**Mean nearest-neighbour distance of MgSiO3 (Cm) as a function of pressure**

Calculations with r2SCAN in VASP are used to find the pressure at which MgSiO3 (Cm) attains a mean nearest-neighbour distance of 1.721 Å, to within 0.001 Å. Runs can be carried out at 0, 2.5, 5 and 10 GPa, and at no other setting.

At 0 GPa, the initial run gives 1.734 Å. The value obtained so far is too high. Since pressure usually brings the atoms closer together, the next run uses 2.5 GPa, which gives 1.733 Å. Continuing in the same direction, the next run at 5 GPa gives 1.729 Å. A straight line through the last two runs reaches the target at about 10.0 GPa. The nearest available setting is 10 GPa, which gives 1.721 Å. With the result inside the tolerance, the search is complete after four runs.